Which value of the biaxial strain in the (001) plane gives Ba2ZrTiO6 (P4/mmm) the required density

We want the biaxial strain in the (001) plane that brings the density of Ba2ZrTiO6 (P4/mmm) to 6.03 g/cm³, with a tolerance of 0.01 g/cm³. To find it, we run calculations with rigid-ion Morse in LAMMPS 22 Jul 2025 at several settings. The available settings are limited to -0.75, 0, +0.75 and +1.5 %.

Our first try is at 0 %, and it comes out at 6.15 g/cm³. The value so far is too high. Since stretching a crystal usually lowers its density, the next setting should be +1.5 %. It gives 6.03 g/cm³. This is within the tolerance, so the search ends here.